Using Quantum ESPRESSO 7.5 with revPBE, a series of runs for Si3GeO8 (C2) was made to locate the biaxial strain in the (001) plane that gives a band gap of 4.975 eV to within 0.004 eV. All crystal structures were relaxed beforehand with PBEsol. At -1.6, -0.8, 0, +0.8 and +1.6 %, and at no other setting, runs could be performed.

A value of 5.020 eV is obtained in the first run, at 0 %. With the result too high and no direction yet known, a second calculation at −1.6 % gives 5.054 eV. Joining the last two runs by a straight line gives an estimate of about +2.12 %, and the closest setting that can be used, +1.6 %, gives 4.973 eV. Since this is within the tolerance, no further runs are needed, and the search is complete after three runs.

For reference, the runs discussed above are summarized below in chronological order.

```
strain (%)	band gap (eV)
0	5.020
-1.6	5.054
1.6	4.973
```